The aim of this search is to find which of 11 crystals that contain barium has a maximum zone-centre phonon frequency without LO shift of 426 cm⁻¹, within 30 cm⁻¹. The maximum zone-centre phonon frequency without LO shift is calculated for one candidate at a time with HSE06 in the unnamed plane-wave code.

Earlier calculations provide the mean nearest-neighbour distance for every candidate, as set out in the following table.

| candidate | structure | mean nearest-neighbour distance (Å) |
|---|---|---|
| BaMgAl3 | I-4m2 | 2.9021 |
| Ba2LaTaO6 | Fm-3m | 2.2419 |
| Ba2LaNbO6 | C2/m | 2.1728 |
| BaC2 | C2/m | 1.8180 |
| BaGa2 | P6/mmm | 2.9188 |
| BaW2O6 | C2/m | 1.9800 |
| BaMgGa3 | I-4m2 | 2.8504 |
| BaO | P6_3/mmc | 2.6108 |
| Ba2TaFeO6 | Fm-3m | 2.1736 |
| BaZn2Ni | R3m | 2.6584 |
| BaW2Se6 | C2/m | 2.5384 |

Within crystals that contain barium, earlier results suggest that the maximum zone-centre phonon frequency without LO shift is mostly lower where the mean nearest-neighbour distance is larger. The candidates are chosen with this in mind. The search started from BaZn2Ni, for which the calculated maximum zone-centre phonon frequency without LO shift is 204 cm⁻¹. As the value is too low, the search moved to a smaller mean nearest-neighbour distance, taking BaW2Se6 (2.5384 Å). The outcome was 293 cm⁻¹. The last two results, taken on a straight line, point to a mean nearest-neighbour distance of approximately 2.3591 Å. This is best matched among the remaining crystals by Ba2LaTaO6, with 2.2419 Å. The result was 835 cm⁻¹. After three runs, the search is closed without a suitable crystal. The results obtained, read together with the guiding rule, place the required mean nearest-neighbour distance between 2.2419 Å and 2.5384 Å. No untried candidate lies within these bounds. The nearest value recorded was 293 cm⁻¹, for BaW2Se6.